Here is the question. Which of these 14 crystals that contain sulfur has an effective hole mass of 0.273 mₑ, within 0.020 mₑ? We calculate the effective hole mass one candidate at a time, with PBEsol+D3 in SIESTA 5.4.2.

The table below lists the band gap for each candidate. These values come from earlier calculations.

| candidate | structure | band gap (eV) |
|---|---|---|
| MgZn4SeS4 | R3m | 1.87 |
| In2HgS4 | I-4 | 1.10 |
| SnSeS | P3m1 | 0.49 |
| Cd6SeS5 | P31m | 1.24 |
| Ca6Si2SO | C2/m | 0.55 |
| In8SeS7 | Cm | 0.43 |
| In3Se2S | Cm | 0.37 |
| Lu2SO2 | Ima2 | 2.21 |
| Al4Te2SeS | P3m1 | 0.73 |
| Cd3Te2S | I-4m2 | 0.73 |
| Sr2Sb2S3O2 | C2/m | 0.85 |
| Al2AgAuS4 | I-4 | 1.55 |
| Mg4TeS3 | P3m1 | 1.41 |
| ZnS | zinc blende | 2.43 |

For crystals that contain sulfur, a larger band gap mostly goes with a larger effective hole mass. That is what earlier results show. So it guides which candidate we pick.

First up is SnSeS, which gives 0.549 mₑ.

The value is above the target. Next comes a crystal with a smaller band gap: In3Se2S, at 0.37 eV. Its result is 0.122 mₑ.

Below target. We go to In8SeS7, with its larger band gap of 0.43 eV, and get 0.264 mₑ.

That result falls inside the tolerance. The search ends here with this crystal, after three runs.